This part asks at which strain along [1-100] under uniaxial stress the band gap of HfSe2 (CdI2 type) comes to 1.030 eV, with a tolerance of 0.003 eV. To answer this, calculations were run with DD-PBE0 in VASP 6.6.1. The crystal structures used here had been relaxed beforehand with a different method, HSE06+D3. It should be kept in mind that runs are possible only at -1.6, -0.8, 0, +0.8 and +1.6 %.

The search starts at 0 %, where the result is 1.017 eV. So far the value is too low, and one run cannot tell which way to go. The second run, at -1.6 %, gives 0.824 eV. The result is further from the target than before. The next run is therefore at +1.6 %, on the other side, and gives 1.031 eV. This is within the tolerance of the target, so the search ends here. Interpolation between the runs gives about +1.486 % as the setting for exactly 1.030 eV.

The table below lists all the runs described above, in the order in which they were made.

| strain (%) | band gap (eV) |
|---|---|
| 0 | 1.017 |
| -1.6 | 0.824 |
| 1.6 | 1.031 |